Search across 10 crystals that contain nitrogen. Target minimum direct gap: 4.190 eV ± 0.100 eV. Each candidate is run with r2SCAN in the unnamed plane-wave code. These calculations start from structures relaxed with PBE.

Known mean atomic mass for each candidate:

```
candidate        mean atomic mass (u)
Si3N4 (I-43d)                   20.04
HfSi2N4 (Cc)                    41.53
YScGa2N4 (Cm)                   41.17
YScInN3 (P3m1)                  48.45
YSc7N8 (C2/m)                   32.23
Sc3In2N5 (C2/m)                 43.45
Ge5SnN8 (Pm)                    42.42
Y3InN4 (R-3m)                   54.70
Si3Ge3N8 (P-6)                  29.59
GaAlN2 (P3m1)                   31.18
```

Earlier results on crystals that contain nitrogen show a trend: where mean atomic mass is higher, minimum direct gap is mostly smaller. Candidates are chosen with this in mind. Starting point YSc7N8, result 1.221 eV. This lies below the target. A crystal with a lower mean atomic mass is tried next: Si3N4, at 20.04 u. The result is 4.825 eV. Result too high. Next candidate Si3Ge3N8, mean atomic mass 29.59 u, higher than before. Result 3.482 eV. After three runs, the search stops here. The trend in the results and the search rule place the wanted mean atomic mass between 20.04 u and 29.59 u, and no untried crystal has a value there. The nearest was Si3N4's, at 4.825 eV.